## Exercise: adjusting the biaxial strain in the (0001) plane to set the band gap of Mo2Te3Se (P3m1)

We look for the biaxial strain in the (0001) plane that brings the band gap of Mo2Te3Se (P3m1) to 0.54 eV, with a tolerance of 0.01 eV, using LDA calculations in GPAW. Structural relaxation was done beforehand, with rev-vdW-DF2. The runs are restricted to -0.75, 0, +0.75 and +1.5 %, and no other settings can be used.

Starting at +1.5 %, we obtain 0.40 eV.

At the extreme setting the value is too low. With no setting further out to try, the search has to continue on the opposite side, and 0 % is the next candidate. Its result is 0.55 eV.

As this falls within the tolerance, we stop the search, having made two runs in total.

Interpolated between the runs, the value of exactly 0.54 eV lies at about +0.100 %.